Matching a prescribed minimum direct gap within a set of crystals that contain silicon

One at a time, 16 crystals that contain silicon are calculated with r2SCAN in GPAW until one gives a minimum direct gap of 4.9 eV within 0.2 eV.

Each candidate's mean atomic mass, available beforehand, is tabulated below.

| candidate | mean atomic mass (u) |
|---|---|
| Si3Ge5 (Pm) | 55.9 |
| ZnSiO3 (R3m) | 28.3 |
| RuSi (zinc blende) | 64.6 |
| Si5GeN8 (Pm) | 23.2 |
| Si3Ge (R3m) | 39.2 |
| Si5Ge (P-6m2) | 35.5 |
| Si4GePbN8 (Pm) | 36.0 |
| Si5Ge3 (Amm2) | 44.8 |
| SiGe (C2/c) | 50.4 |
| CdCu2SiTe4 (Ama2) | 97.2 |
| CdAg2SiS4 (I-42m) | 60.6 |
| ZnSiO3 (R-3c) | 28.3 |
| Tl2SiF6 (Fm-3m) | 61.2 |
| SiGe11 (Cm) | 68.9 |
| OsSi (P2_13) | 109.2 |
| HfTi2SiC4 (P3m1) | 43.8 |

The choice of candidates relies on a trend from earlier results for crystals that contain silicon: a higher mean atomic mass mostly goes with a smaller minimum direct gap.

First in line is Si5Ge3, with a minimum direct gap of 0.8 eV. Since the value is too low, Si5GeN8 is tried next, having a lower mean atomic mass of 23.2 u. It yields 4.9 eV. The result matches the target of 4.9 eV, so this crystal is the one sought.